Which of 8 crystals of space group C2 that contain sulfur has a band gap of 0.640 eV, within 0.030 eV? We calculated the band gap with LDA in SIESTA, one candidate at a time.

The following table gives the mean nearest-neighbour distance of the candidates, taken from earlier calculations.

\begin{tabular}{lr}
\hline
candidate & mean nearest-neighbour distance (Å) \\
\hline
Ga2Au2TeS3 & 2.357 \\
Al2Cu2TeS3 & 2.298 \\
Te8S & 2.823 \\
Zn2Cd4Te3S3 & 2.492 \\
ZnCd2S3 & 2.391 \\
Li2Ga2TeS3 & 2.349 \\
Zn2Cd4TeS5 & 2.418 \\
Ga2Cu2TeS3 & 2.305 \\
\hline
\end{tabular}

Earlier results establish a tendency within crystals of space group C2 that contain sulfur: those with a larger mean nearest-neighbour distance mostly have a smaller band gap. The candidates were chosen with this in mind.

The first candidate, Zn2Cd4TeS5, gives a band gap of 1.071 eV.

The value lies above the target. The next candidate, Zn2Cd4Te3S3, has a larger mean nearest-neighbour distance of 2.492 Å and gives 0.661 eV.

With the tolerance met, this crystal is identified as the one sought.